We want to find, among 12 films that contain selenium, a crystal with an electron affinity of 3.53 eV, allowing 0.04 eV either way. The electron affinity is calculated one candidate after another with PBEsol+D3(BJ) in GPAW 26.7.0. The calculations were done on structures relaxed beforehand with a separate method, r2SCAN. From earlier calculations we have the band gap for each candidate. These values are shown below.

| candidate | crystal structure | film | band gap (eV) |
|---|---|---|---|
| Ga2SeS(110) | Pmn2_1 | 10.4 Å | 1.42 |
| Zn3SeS2(11-20) | P3m1 | 5.8 Å | 2.25 |
| Cd2TeSe(100) | P4/nmm | 8.3 Å | 0.91 |
| ZnCdSe2(11-20) | P3m1 | 12.4 Å | 1.38 |
| ZnCdSeS(010) | Pmc2_1 | 21.1 Å | 1.16 |
| MgBeSe2(11-20) | P3m1 | 11.6 Å | 2.85 |
| CdHgSeS(11-20) | P3m1 | 8.5 Å | 1.23 |
| ZnHgTeSe(11-20) | P3m1 | 8.6 Å | 1.12 |
| Zn2TeSe(11-20) | P3m1 | 6.3 Å | 2.11 |
| ZnBeCdSe3(11-20) | P3m1 | 4.0 Å | 2.51 |
| LiInSe2(010) | Pna2_1 | 4.2 Å | 2.26 |
| CdSe(11-20) | wurtzite | 4.3 Å | 2.34 |

For films that contain selenium, earlier results indicate that band gap and electron affinity mostly run against each other. A larger band gap tends to mean a smaller value of electron affinity, and we let this steer the search.

First we calculate CdSe(11-20) and obtain an electron affinity of 3.59 eV. We are above the target and therefore move to a larger band gap. For ZnBeCdSe3(11-20), at 2.51 eV, we find 3.55 eV. This is the crystal we were looking for, and it took two runs to find it.